The aim here is to find the biaxial strain in the (001) plane at which the density of Fe3Ni2 (P4/mmm) equals 8.638 g/cm³ to within 0.020 g/cm³. The calculations use PET-OMat-S as implemented in UPET 0.3.1. Calculations are available only at -2.4, -1.2, 0, +1.2 and +2.4 %.

A first calculation at 0 % yields 8.360 g/cm³.

So far the value is too low. It is known that stretching a crystal usually lowers its density. The next run accordingly used -2.4 % and obtained 8.651 g/cm³. This lies within the tolerance, and the search ends after two runs.